The aim is to find the biaxial strain in the (0001) plane that brings the mean nearest-neighbour distance of ZrTiMn2O6 (R3) to 1.966 Å within 0.001 Å, using LDA calculations performed in VASP 6.6.1. The available runs are restricted to the settings -1.5, -0.75, 0, +0.75 and +1.5 %.

Starting at 0 %, the calculation returns 1.972 Å. The last value was too high. Because stretching a crystal usually moves its atoms apart, the search continued at -0.75 %, where the value is 1.966 Å. The value is within the tolerance of the target, so the search stops here, after two runs in total.